The aim was to find the pressure at which the lattice parameter c of Si4Ge2SnC3 (P3m1) reached 14.5645 Å, within 0.0100 Å. This was done with PBEsol calculations in VASP 6.6.1. Only the settings 0, 2.5, 5 and 10 GPa were available for the runs.

The search began at 0 GPa, which gave 14.6680 Å. The result up to this point had been too high. As pressure usually shortens the lattice parameters, 2.5 GPa lay on the side that should correct this, and it gave 14.6006 Å. Drawing a straight line through the last two results placed the target near 3.8 GPa. The closest setting available was 5 GPa, and it gave 14.5406 Å. For 2.5 GPa and 5 GPa, two neighbouring settings, the results enclosed the target of 14.5645 Å without either coming within the tolerance. I therefore recorded 5 GPa as the closest, with 14.5406 Å. Along a straight line between the two results, the target was reached at about 4.0 GPa.